**A search over the strain along [001] under uniaxial stress for a desired band gap in Ge3SnO8 (Cmmm)**

The aim is to determine the strain along [001] under uniaxial stress at which the band gap of Ge3SnO8 (Cmmm) reaches 1.306 eV to within 0.020 eV. The question is addressed through calculations with PBE in GPAW. Runs were possible at -4.5, -3, -1.5 and 0 % only, and the discussion below is confined to these settings.

As a starting point, the calculation at 0 % gives 0.855 eV. With the initial run placed at the end of the range and its result lying below the target, every remaining candidate setting lies on a single side. Of these, -3 % is taken next, and it gives 1.152 eV. Linear estimation from the two latest runs suggests a setting of about -4.6 %. The nearest available choice, -4.5 %, is calculated next and yields 1.302 eV. With this result, the target of 1.306 eV is met within the tolerance, and the search concludes after three runs.